This search asks which of 10 crystals of space group Pm-3m that contain oxygen reaches a lattice parameter a of 5.3609 Å, with a tolerance of 0.0400 Å. The calculations use LDA in SIESTA and treat the candidates one by one. We already know the mean atomic mass for all candidates, and it is listed below.

```json
[
  {"candidate": "Cd4S3O", "mean atomic mass (u)": 70.2},
  {"candidate": "Ba3MgO4", "mean atomic mass (u)": 62.5},
  {"candidate": "BaSr3O4", "mean atomic mass (u)": 58.0},
  {"candidate": "Sr4SO3", "mean atomic mass (u)": 53.8},
  {"candidate": "Ca3PbO", "mean atomic mass (u)": 68.7},
  {"candidate": "BaMg3O4", "mean atomic mass (u)": 34.3},
  {"candidate": "Ba3PbO", "mean atomic mass (u)": 127.0},
  {"candidate": "Mg3CdO4", "mean atomic mass (u)": 31.2},
  {"candidate": "Sr3PbO", "mean atomic mass (u)": 97.2},
  {"candidate": "Li3ClO", "mean atomic mass (u)": 14.5}
]
```

For crystals of space group Pm-3m that contain oxygen, earlier results suggest that a higher mean atomic mass usually goes together with a larger lattice parameter a. This gives us a useful hint about which candidate to try next.

The first candidate is Li3ClO, and the calculation gives a lattice parameter a of 3.8039 Å.

To bring the value up toward the target, we pick a crystal with a higher mean atomic mass, namely Ba3PbO with 127.0 u. It yields 5.3644 Å.

This crystal therefore meets the target of 5.3609 Å within the tolerance, and the search stops after two runs.